The aim is to establish, by PBE+D3(BJ) calculations in the unnamed plane-wave code, the biaxial strain in the (001) plane at which the density of W2Mo2Te5Se3 (Pm) equals 8.666 g/cm³ to within 0.010 g/cm³. The settings that can be calculated are -1.5, -0.75, 0, +0.75 and +1.5 %. Values in between cannot be run.

The first run, at 0 %, gives 8.636 g/cm³.

It is known that stretching a crystal usually lowers its density. As the present value is too low, the next run uses -0.75 %, which returns 8.707 g/cm³. No setting meets the tolerance. The target of 8.666 g/cm³ lies between the results for -0.75 % and 0 %, which are neighbouring settings, but neither is close enough. The nearer is 0 %, at 8.636 g/cm³. A straight line between the two results reaches the target at about -0.32 %.